Which of 10 crystals of space group Imm2 that contain sulfur has a volume per atom of 19.0 Å³ within 0.2 Å³? Candidates calculated in turn with rev-vdW-DF2 using VASP.

Table of candidates with mean atomic mass, known in advance:

```
candidate   mean atomic mass (u)
VW2SnS8                    66.15
ZrMo3S8                    52.96
Ga2SeS                     62.62
Sn4SeS3                    81.25
Ge3PbSe2S2                 80.89
WMo3Se2S6                  68.50
Ge4SeS3                    58.21
Pb4SeS3                   125.49
VWMo2S8                    56.93
Mo2Se3S                    76.81
```

The choice of candidates relies on earlier results for crystals of space group Imm2 that contain sulfur, in which a higher mean atomic mass has mostly come with a larger volume per atom. The first candidate, ZrMo3S8, gives 18.7 Å³. This is too low, so the next candidate has a higher mean atomic mass: VWMo2S8, with 56.93 u. It gives 17.6 Å³. VWMo2S8 moved the result away from the target, against the rule of thumb. Mean atomic mass does not decide alone. Search continues. To bring the result up, VW2SnS8 is calculated next, with a higher mean atomic mass of 66.15 u. It gives 18.9 Å³. This crystal fits. No further candidates checked.